**Selecting, from films that contain nickel, a crystal of given maximum atomic spin moment**

This section searches 8 films that contain nickel for one whose maximum atomic spin moment equals 1.978 μB, allowing a deviation of 0.100 μB. Each candidate is calculated separately in SIESTA 5.4.2 with PBE. The calculations were performed on crystal structures that had first been relaxed with PBEsol.

Values of the density of states near the Fermi level, obtained in earlier calculations, are available for all candidates and are given below.

| candidate | crystal structure | film | DOS within 0.2 eV of the Fermi level (states/eV per atom) |
|---|---|---|---|
| Fe5Ni(010) | Cmmm | 3.9 Å | 1.10 |
| InNi6Pd(110) | – | 8 Å, In at the surface | 1.51 |
| Fe2CoNi2(110) | I4/mmm | 7.0 Å | 1.13 |
| Mn2Ni3Pd(100) | – | 8 Å, Mn at the surface | 0.86 |
| Fe2Co3Ni(110) | Pmm2 | 8.1 Å | 1.08 |
| MnFe2Ni3(001) | P2/m | 18.2 Å | 0.89 |
| MnNi3(111) | Cu3Au type | 8.1 Å | 1.10 |
| Ni2Cu3(110) | I4/mmm | 5.3 Å | 1.11 |

As earlier results for films that contain nickel show, those with a higher density of states near the Fermi level mostly have a smaller maximum atomic spin moment, and this relationship informs the order in which candidates are examined. The first candidate is MnNi3(111), with a maximum atomic spin moment of 3.557 μB. This value is too high, so a crystal with a higher density of states near the Fermi level is considered next: InNi6Pd(110), whose density of states near the Fermi level is 1.51 states/eV per atom. It gives 0.608 μB. Since the result falls short of the target, the next candidate is chosen with a lower density of states near the Fermi level. This is Fe2CoNi2(110), with a density of states near the Fermi level of 1.13 states/eV per atom, and its calculation yields 2.988 μB. The guiding rule, applied to the results gathered so far, confines the density of states near the Fermi level of the wanted crystal to the range from 1.13 states/eV per atom to 1.51 states/eV per atom. No candidate that remains untried lies in that range, and the search accordingly concludes after three runs. Of the crystals examined, Fe2CoNi2(110) came closest, with 2.988 μB.